## Finding the pressure that gives NbN (rock salt) the mean nearest-neighbour distance I want

The aim is to locate the pressure for which the mean nearest-neighbour distance of NbN (rock salt) comes to 2.1793 Å within 0.0005 Å, using PBEsol in VASP 6.6.1. Runs are only possible at 0, 1.5, 3 and 4.5 GPa, so the answer has to come from one of those settings.

The first run, at 0 GPa, gives 2.1891 Å.

Because pressure usually brings the atoms closer together, a result that is too high points toward 3 GPa. Running that setting gives 2.1827 Å.

Following a linear estimate based on the last two runs, the target lies near 4.6 GPa. The nearest available choice, 4.5 GPa, gives 2.1795 Å.

The result is within the tolerance, which ends the search after three runs.